This section determines the biaxial strain in the (100) plane at which the minimum direct gap of NaNO2 (Imm2) reaches 3.06 eV, within 0.01 eV. The answer is obtained from r2SCAN calculations in VASP. Before these calculations, all structures were relaxed with PBEsol. The available runs are restricted to the settings -3.6, -2.4, -1.2 and 0 %.

The search starts at 0 %, where the result is 3.00 eV. Because the initial run was made at the extreme setting and its value was too low, the search could continue in one direction only. At -2.4 % the value is 3.06 eV. This lies within the tolerance, and the search is complete after two runs.